The task is to find, among 10 crystals of three elements, a crystal whose longitudinal speed of sound is 4.5 km/s to within 0.1 km/s. Candidates are computed one by one with MACE-MPA-0+D3(BJ) in MACE. For each candidate the mean atomic mass is known in advance, as shown in the following table.

```
candidate                  mean atomic mass (u)
BaTiO3 (cubic perovskite)                 46.64
Mg3Zn4O7 (Imm2)                           31.89
Sc4AlN5 (R-3m)                            27.68
Al3As2P (Imm2)                            43.63
Sn2TeS3 (R-3m)                            76.87
Ga6As5N (P31m)                            67.25
ZnHgS2 (R3m)                              82.52
ZnSiO3 (Amm2)                             28.29
CdHg4S5 (I-4m2)                          107.51
In2AsP (R3m)                              83.88
```

Earlier results for crystals of three elements show that those with a higher mean atomic mass mostly have a lower longitudinal speed of sound. This guides the choice of the next candidate.

The search begins with CdHg4S5, which gives 3.2 km/s. To bring the value up, we pick In2AsP, whose mean atomic mass of 83.88 u is lower. This yields 4.3 km/s. Fitting a straight line to the last two results gives a mean atomic mass of about 79.58 u for the target. The best match left is Sn2TeS3, with 76.87 u, and it gives 3.7 km/s. The result for Sn2TeS3 runs against the guide and away from the target, which shows that the mean atomic mass alone does not settle the matter. The search continues. To bring the value up, we pick Ga6As5N, whose mean atomic mass of 67.25 u is lower. This yields 4.5 km/s. So this crystal is the answer, matching 4.5 km/s closely enough.